## Finding the biaxial strain in the (001) plane that gives SrCaCu2O4 (I4/mmm) a target mean nearest-neighbour distance

Here I determine, with PBE calculations in Quantum ESPRESSO, the biaxial strain in the (001) plane at which SrCaCu2O4 (I4/mmm) has a mean nearest-neighbour distance of 2.1291 Å within 0.0020 Å. The available settings are -1, -0.5, 0, +0.5 and +1 %, and I have no runs between them.

The run at −0.5 % comes first and gives 2.1042 Å. The last result was too low. Since stretching a crystal usually moves its atoms apart, the target lies toward 0 %, and that run gave 2.1128 Å.

A linear estimate from the last two runs puts the target near +0.95 %, so I run at +1 %, the closest available setting. It gives 2.1301 Å. That is close enough to 2.1291 Å: +1 % gives 2.1301 Å. I needed three runs.

All runs mentioned so far are summarized below, in the order they were done.

```json
[
  {"strain (%)": -0.5, "mean nearest-neighbour distance (Å)": 2.1042},
  {"strain (%)": 0, "mean nearest-neighbour distance (Å)": 2.1128},
  {"strain (%)": 1, "mean nearest-neighbour distance (Å)": 2.1301}
]
```